## Which of the crystals that contain iron has the density we want?

There are 10 crystals that contain iron to choose from, and the target is a density of 6.43 g/cm³, within 0.40 g/cm³. Each candidate gets its own SevenNet-l3i5 calculation in SevenNet.

Known values of mean atomic mass for all candidates are collected below.

| candidate | structure | mean atomic mass (u) |
|---|---|---|
| NbFeCo3Cu3 | P-4m2 | 65 |
| ScTaFeRu | P4mm | 96 |
| Ca2FeClO3 | P4/nmm | 31 |
| MnFeSb2O6 | R3 | 45 |
| TiFeCu2Se4 | I-42m | 68 |
| La2FeSiO6 | P-1 | 46 |
| Fe2Pd3Pt3 | P4mm | 127 |
| Ta6Fe7 | R-3m | 114 |
| FeCoNi2 | R-3m | 58 |
| FeCoPt2 | Pmmm | 126 |

Among crystals that contain iron, a higher mean atomic mass has mostly gone together with a higher density in earlier results, and that pattern guides the search.

1. First up is MnFeSb2O6, with a result of 5.65 g/cm³.
2. To bring the value up, a crystal with a higher mean atomic mass is chosen: La2FeSiO6, at 46 u. It gives 6.53 g/cm³.

That matches the target of 6.43 g/cm³, so this crystal is the one sought.